Candidates come from a set of 8 crystals of space group P-4m2 that contain carbon, and PBE calculations in VASP give the Fermi velocity of each in turn until one reaches 5.600 ×10⁵ m/s, within 0.090 ×10⁵ m/s. From earlier calculations, the mean nearest-neighbour distance of every candidate is already known:

| candidate | mean nearest-neighbour distance (Å) |
|---|---|
| Ta2GeC | 2.20 |
| ZrTaC2 | 2.12 |
| TiTaC2 | 2.07 |
| WSiC2 | 1.95 |
| PbC3 | 1.87 |
| TaNbC2 | 2.09 |
| Mo2GeC | 2.14 |
| Si2GeC | 2.08 |

The choice follows a trend in earlier results for crystals of space group P-4m2 that contain carbon: where the mean nearest-neighbour distance is larger, the Fermi velocity is mostly lower.

1. First, we calculate TaNbC2 and obtain 5.956 ×10⁵ m/s.
2. This is too high, so the next candidate has a larger mean nearest-neighbour distance: Mo2GeC, at 2.14 Å. It gives 3.785 ×10⁵ m/s.
3. The result lies below the target. We move to a smaller mean nearest-neighbour distance and take ZrTaC2 (2.12 Å), which yields 5.571 ×10⁵ m/s.

This meets the target of 5.600 ×10⁵ m/s, and the search stops after three runs.